This record addresses the following question: at which pressure does the mean nearest-neighbour distance of TiWO4 (Cmmm) reach 1.9561 Å, within 0.0010 Å? The answer is determined by calculations with optB88-vdW in CP2K 2026.2. The search is restricted to the computed settings, namely 0, 2, 4, 6 and 8 GPa.

A first calculation at 6 GPa gives 1.9615 Å.

As pressure usually brings the atoms closer together, and the value obtained so far was too high, the search continued with 8 GPa. The result was 1.9561 Å. The result is close enough to 1.9561 Å, so no further runs are needed. The search took two runs.